## Tuning the work function of TaNb2VS8 (single layer) by biaxial strain in its plane

I searched for the biaxial strain in its plane that gave TaNb2VS8 (single layer) a work function of 5.442 eV within 0.005 eV, calculating each setting with PBE in VASP 6.6.1. The calculations could only be run at -2.4, -1.2, 0, +1.2 and +2.4 %.

Starting at -2.4 %, I got 5.356 eV. The result from the first run, made at an end setting, was too low. Because no setting existed past that end, the search could only continue in one direction, and -1.2 % gave 5.389 eV. A straight line through the last two runs reached the target at about +0.7 %. The nearest available setting was +1.2 %, which gave 5.443 eV. With that run inside the tolerance, the search was complete after three runs.